At which strain along the line at right angles to a shortest lattice vector under uniaxial stress does WMoS4 (single layer) attain a minimum direct gap of 1.780 eV, within a tolerance of 0.008 eV? Calculations with MS2 in GPAW 26.7.0 are used to answer this. The geometries were taken from an earlier relaxation carried out with r2SCAN. Calculations are available only at the following settings: -2, -1, 0, +1 and +2 %.

An initial calculation at 0 % yields 1.713 eV.

Being below the target, this result calls for a second run to show the direction of change. At -2 %, the value is 1.782 eV.

This is sufficiently close to 1.780 eV, and the search concludes at this point.